Using VASP with PBEsol+U, candidates among 12 crystals of three elements are calculated one by one until one has a degree of spin polarisation near the Fermi level of 62.31 %, within 4.00 %. Before these calculations, all structures had been relaxed using PBEsol. Already available for all candidates is the mean atomic mass:

| candidate | mean atomic mass (u) |
|---|---|
| VFeO4 (Cmmm) | 28.46 |
| BiFeO3 (cubic perovskite) | 62.56 |
| HoRu2Ge2 (I4/mmm) | 102.47 |
| GdInPt4 (F-43m) | 175.40 |
| GdYGe2 (Amm2) | 97.85 |
| SrCoO3 (cubic perovskite) | 38.91 |
| TiVO4 (I-4m2) | 27.13 |
| SmMn2Si2 (I4/mmm) | 63.28 |
| KFeF3 (cubic perovskite) | 30.39 |
| RuBiO3 (cubic perovskite) | 71.61 |
| TaVSe5 (I4mm) | 89.54 |
| TiRuO4 (Cmmm) | 35.49 |

Choice of candidate uses a trend from earlier results: among crystals of three elements, those with a higher mean atomic mass mostly have a lower degree of spin polarisation near the Fermi level.

Starting with TaVSe5, the degree of spin polarisation near the Fermi level comes out at 52.92 %. To bring the value up, RuBiO3 is chosen (mean atomic mass 71.61 u, lower). Result: 41.90 %. For RuBiO3 the value went the wrong way. The mean atomic mass alone does not decide the outcome. To bring the value up, SrCoO3 is chosen (mean atomic mass 38.91 u, lower). Result: 60.56 %. That matches. Search done after three runs.